# Finding a prescribed band gap within crystals that contain tin

The task is to find, among 14 crystals that contain tin, a crystal whose band gap is 1.65 eV, with a tolerance of 0.07 eV. Each candidate is calculated in turn using LDA in the unnamed code. The mean atomic mass of each candidate is known already. The values are these:

```
candidate         structure  mean atomic mass (u)
SnS                     P-1                    75
ZnSnO3                  R-3                    46
Mg2Sn                 Fm-3m                    56
CsSnI3     cubic perovskite                   126
ZnSnN2               Pna2_1                    53
Cu3Sn                 Fm-3m                    77
SnTe            zinc blende                   123
Cu3Sn                  Pmmn                    77
SnBr4                P2_1/c                    88
PbSnS2               Pmc2_1                    98
SnS2                  Fd-3m                    61
PtSn2              fluorite                   144
SnO2                   Pbcn                    50
SnO2               I4_1/amd                    50
```

Earlier results for crystals that contain tin show that those with a higher mean atomic mass mostly have a smaller band gap. This guides the choice of the next candidate.

First, SnS is calculated, giving 1.11 eV.

The result is below the target. We therefore move to a lower mean atomic mass and take ZnSnN2 (53 u), which gives 0.26 eV.

The result for ZnSnN2 moved away from the target, against the rule of thumb, so mean atomic mass is not all that counts. The search goes on. Since the value falls short of the target, the next candidate should have a lower mean atomic mass. This is ZnSnO3, at 46 u, which yields 1.61 eV.

This is the crystal that was sought, so the search stops after three runs.